This section searches 11 point defects in crystals that contain carbon for a defect formation energy of 8.487 eV, within 0.300 eV. Calculations are done individually with VASP 6.6.1, using PBE. Values of outward shift of the neighbours for each candidate, from earlier calculations, are listed below.

\begin{tabular}{lrrr}
\hline
candidate & crystal structure & defect & mean outward shift of neighbours (Å) \\
\hline
TiNb2CN2 & I4mm & N vacancy (next to 2 Nb and 4 Ti), cell of 29 atoms & 0.098 \\
Hf2TiCN2 & P3m1 & Hf-on-Ti antisite (next to 6 N), cell of 36 atoms & 0.026 \\
ZrHfCN & R3m & Zr-on-Hf antisite, cell of 28 atoms & 0.021 \\
Zr2CN & P-3m1 & Zr vacancy (next to 6 C), cell of 35 atoms & 0.126 \\
Si2SnC3 & P3m1 & C vacancy (site 4 of 6), cell of 35 atoms & 0.001 \\
Si4SnC5 & R3m & C vacancy (site 4 of 5), cell of 39 atoms & 0.119 \\
HfNbCN & P3m1 & N vacancy, cell of 35 atoms & 0.036 \\
Hf2TaC3 & I4/mmm & Ta vacancy, cell of 29 atoms & 0.118 \\
ZrHfAl4C5 & R3m & Hf-on-Al antisite (site 2 of 4), cell of 33 atoms & 0.092 \\
HfTi2CN2 & P3m1 & N-on-C antisite, cell of 24 atoms & 0.014 \\
TiSi5C6 & P3m1 & C vacancy (site 5 of 6), cell of 47 atoms & -0.081 \\
\hline
\end{tabular}

The selection uses a trend from earlier results for point defects in crystals that contain carbon: where the outward shift of the neighbours is larger, the defect formation energy is mostly higher. First run: the C vacancy in Si2SnC3, with a defect formation energy of 3.898 eV. Too low. Moving to a larger outward shift of the neighbours, the next run is the N vacancy in TiNb2CN2 (outward shift of the neighbours 0.098 Å), with a result of 1.995 eV. Contrary to expectation, the N vacancy in TiNb2CN2 lies further from the target. Factors other than the outward shift of the neighbours evidently matter, and the search goes on. Since the value is below the target, the Zr vacancy in Zr2CN is chosen next for its larger outward shift of the neighbours of 0.126 Å. It yields 8.411 eV. This is the required crystal. The search is complete after three runs.